## Matching a wanted effective electron mass within crystals that contain iron

Which of 9 crystals that contain iron has an effective electron mass of 1.332 mₑ, within 0.050 mₑ? The effective electron mass is calculated with PBE in SIESTA, one candidate at a time. For each candidate, the band gap is known from earlier work. The table collects these results.

| candidate | band gap (eV) |
|---|---|
| CaMgFeH6 (F-43m) | 1.550 |
| FeP2 (Pnnm) | 0.370 |
| BaMgFeH6 (F-43m) | 1.412 |
| KFeTe2 (C2/c) | 0.316 |
| BaSrFeH6 (F-43m) | 1.098 |
| FeHO2 (Pnma) | 0.566 |
| NbFeSn2O6 (Amm2) | 0.299 |
| BaCaFeH6 (F-43m) | 1.178 |
| BaZnFeH6 (F-43m) | 1.306 |

Among crystals that contain iron, earlier results link a larger band gap to a smaller effective electron mass in most cases. This guides the search.

1. NbFeSn2O6 is calculated first. It gives 1.821 mₑ.
2. This lies above the target. We therefore try FeHO2, whose band gap is larger, at 0.566 eV. Its result is 2.608 mₑ.
3. The calculation for FeHO2 moved away from the target. So the rule based on the band gap does not always hold. The search proceeds. Since the result is too high, CaMgFeH6 comes next. Its band gap of 1.550 eV is larger. The calculation gives 0.910 mₑ.
4. By a straight line through the last two results, the target needs a band gap of about 1.305 eV. We pick BaZnFeH6, whose band gap of 1.306 eV is closest. It gives 1.303 mₑ.

The crystal matches the target within the tolerance. The search ends.